The question is at which share of P replaced by As the band gap of AlGa2P3 (Cc) reaches 1.80 eV. A tolerance of 0.03 eV is allowed. Calculations with HSE06@PBE in GPAW 26.7.0 answer it. All structures had been relaxed with r2SCAN before this step. We can run the calculation at 0, 16.7, 50, 83.3 and 100 %, and at no other setting.

A run at 100 % comes first. It returns 1.68 eV. An extreme setting was tried first. The value there is too low. Only one direction is left open. Setting 83.3 % is run next. It yields 1.79 eV. This matches the target of 1.80 eV within the tolerance. The search ends after two runs.